## Which biaxial strain in the (0001) plane gives MgZnO2 (R-3m) the electronic permittivity we want

So for MgZnO2 (R-3m), we're looking for the biaxial strain in the (0001) plane where the electronic permittivity comes out at 4.029, within 0.009. The runs are PBEsol, done in VASP. We can't pick any setting we like. We can run at -2.4, -1.2, 0, +1.2 and +2.4 %, and only there.

The first run is at +2.4 %, and it gives 4.132. Too high at the extreme setting. So we can drop that end and look only the other way. +1.2 % is next. The result is 4.077. The straight line through the last two results reaches the target near +0.2 %. So next is 0 %, the closest we have. That gives 4.030. That is close enough to 4.029. The search is done after three runs.